Calculations with r2SCAN in the unnamed code were used to find the strain along [010] under uniaxial stress at which the density of TiO2 (Pnma) came to 3.865 g/cm³, to within 0.005 g/cm³. Runs were available for -1.5, 0, +1.5 and +3 %, and only for these.

The first run, at −1.5 %, gave 3.934 g/cm³. It is known that stretching a crystal usually lowers its density. With the value too high, 0 % was chosen next and gave 3.901 g/cm³.

A straight line through the last two runs reached the target at about +1.6 %. The nearest available setting was +1.5 %, which gave 3.868 g/cm³. This lay close enough to 3.865 g/cm³, and the search was ended after three runs.